The question here is at which biaxial strain in its plane the band gap of GeBiSbTe4 (single layer) reaches 0.45 eV, within 0.02 eV. I answer it with calculations using HSEsol in VASP. All structures had first been relaxed using HSE06. The setup allows runs at 0, +1.2, +2.4 and +3.6 %, with no settings in between or beyond these.

The run at 0 % comes out at 0.55 eV. The value from the first run, taken at an end of the range, was too high. The settings left to try all lie on the same side of it. Of these, +2.4 % is next, with a result of 0.33 eV. A straight line through the last two runs reaches the target at about +1.1 %. The nearest available setting is +1.2 %, which gives 0.44 eV. That is close enough to the target of 0.45 eV, and the search stops after three runs.